**Finding a crystal with a set ionisation energy among films that contain nitrogen**

Task: among 12 films that contain nitrogen, find one with an ionisation energy of 5.912 eV ± 0.090 eV. Each candidate is calculated separately with PBEsol in GPAW 26.7.0. Previous calculations provide the band gap for each candidate, shown in the table.

```
candidate	crystal structure	film	band gap (eV)
NbNO(010)	P2_1/c	7.5 Å	0.862
YSc2InN4(100)	I4/mmm	4.6 Å	1.209
NaNO2(100)	Imm2	8.9 Å	2.238
Sr2CN2Cl2(010)	C2/m	4.2 Å	3.319
InN(10-10)	wurtzite	12.3 Å	0.211
GaAlN2(11-20)	P3m1	9.4 Å	2.374
KCSN(010)	–	13 Å, S at the surface	4.056
MgSiN2(110)	I-42d	11.4 Å	2.716
Ge15P2N18(0001)	–	8 Å, P at the surface	0.996
ScAlN2(010)	Pmmn	8.7 Å	1.036
GaInAsN(11-20)	P3m1	7.5 Å	0.604
TiSiN2O(010)	Cc	8.7 Å	1.772
```

The band gap serves as a guide here, since earlier results for films that contain nitrogen show that a larger band gap mostly comes with a higher ionisation energy.

Ge15P2N18(0001) comes first and gives 5.783 eV. The value falls short of the target, so the next candidate has a larger band gap. YSc2InN4(100), at 1.209 eV, gives 3.543 eV. Against the rule of thumb, the value for YSc2InN4(100) is further from the target. The band gap is clearly not the whole story. Since that is too low, KCSN(010), with a larger band gap of 4.056 eV, is next. Result: 5.959 eV. It meets the target 5.912 eV, and the search ends with this crystal.